Finding the thickness of a film with (100) faces that gives SiO2 (rutile) the wanted ionisation energy

The question addressed here is at which thickness of a film with (100) faces the ionisation energy of SiO2 (rutile) reaches 8.957 eV, within 0.020 eV, and calculations with SIESTA at the LDA level are used to answer it. Structural relaxation preceded the calculations and was performed with r2SCAN. In practice this question can only be addressed at 4.2, 6.3, 8.4 and 10.5 Å, since these are the only settings at which runs are possible.

The opening run is made at 4.2 Å and returns 9.122 eV.
A value that is too high at the very end of the range leaves only the settings on one side to be tried, and the search accordingly moved to 6.3 Å, where the result was 8.952 eV.
This lies within the tolerance, and the search ended there.